# A target minimum direct gap among crystals that contain sulfur

Which of 10 crystals that contain sulfur has a minimum direct gap of 3.6 eV, within 0.1 eV? To find out, I calculated the minimum direct gap with rSCAN in VASP for one candidate after another.

From earlier calculations I already have the volume per atom of every candidate. They are listed here:

```
candidate  structure  volume per atom (Å³)
MgZnSeS         P3m1                22.660
Mg3SeS2         P3m1                23.659
Pb2SeS          C2/m                27.783
La2SO2         P-3m1                19.726
Cd2TeS          P3m1                30.106
CdS           P6_3mc                25.428
Cd5Se4S          R3m                28.188
Pb2SeS        P4/mmm                27.847
Pb2TeS        P4/mmm                30.931
CdS2            Pa-3                21.290
```

I chose candidates using a trend from earlier results for crystals that contain sulfur. Within this group, a larger volume per atom is mostly accompanied by a smaller minimum direct gap.

For the first candidate, Cd2TeS, I obtained 0.4 eV. Too low. I picked La2SO2 next, with a smaller volume per atom of 19.726 Å³, and obtained 3.6 eV. La2SO2 gives 3.6 eV, close enough to 3.6 eV. In total I needed two runs.